We want the biaxial strain in the (001) plane at which SiGe3 (P2_1/m) has a volume per atom of 21.6 Å³, to within 0.1 Å³. To find it we run Tersoff in LAMMPS at several settings. Calculations can be done at -2, -1, 0, +1 and +2 %, and at no other setting.

Our first setting is 0 %. It gives 21.9 Å³. The current result is too high. It helps to recall that stretching a crystal usually gives it more volume. Following that, we moved to -2 %, with a result of 21.3 Å³. From the last two runs, a straight line predicts the target at roughly -1.0 %. The nearest setting on offer is -1 %. It yields 21.6 Å³. That is within the tolerance, so the search ends here.